# GeSnSeS (single layer): setting the minimum direct gap by means of biaxial strain in its plane

The question addressed here is which biaxial strain in its plane gives GeSnSeS (single layer) a minimum direct gap of 1.255 eV, with a tolerance of 0.010 eV. The answer is obtained from PBEsol calculations in VASP. The set of admissible settings is restricted to 0, +1, +2 and +4 %.

An initial calculation at +4 % yields 1.438 eV. At the extreme setting used first, the computed value is too high. The remaining settings lie on a single side, and +1 % is taken next. It gives 1.288 eV. From the last two points, a linear estimate puts the target at roughly +0.3 %. Using 0 %, the nearest available setting, the calculation gives 1.236 eV. For the neighbouring settings 0 % and +1 %, the calculated values enclose the target of 1.255 eV. Neither is within the tolerance, so the search closes without a result. The closest value, 1.236 eV, belongs to 0 %, and a linear estimate places the target near +0.4 %.